A search among crystals that contain magnesium for a specified mean nearest-neighbour distance

The aim is to find, among 9 crystals that contain magnesium, a crystal whose mean nearest-neighbour distance is 2.5652 Å to within 0.0200 Å. Candidates are calculated one after another using vdW-DF-C09 in SIESTA. Each candidate is listed below together with its known mean atomic mass.

| candidate | structure | mean atomic mass (u) |
|---|---|---|
| Y2Mg3Cd5 | Amm2 | 81.28 |
| MgZn5Te3S3 | P31m | 69.18 |
| Sr2MgWS6 | I4/m | 57.57 |
| MgSnS3 | R3m | 47.84 |
| Mg4SnTeSe4 | R3m | 65.94 |
| MgSe | NiAs type | 51.64 |
| MgZnO2 | P4/mmm | 30.42 |
| MgZnAg2 | Heusler | 76.36 |
| MgAg | CsCl type | 66.09 |

For crystals that contain magnesium, previous results indicate that the mean nearest-neighbour distance is mostly larger where the mean atomic mass is higher. The choice of candidates is guided accordingly. The first result, for MgSe, is 2.7471 Å. The value lies above the target. Moving to a lower mean atomic mass, the next choice is MgSnS3 (mean atomic mass: 47.84 u), with the result 2.5622 Å. This crystal therefore meets the requirement, and the search concludes after two runs.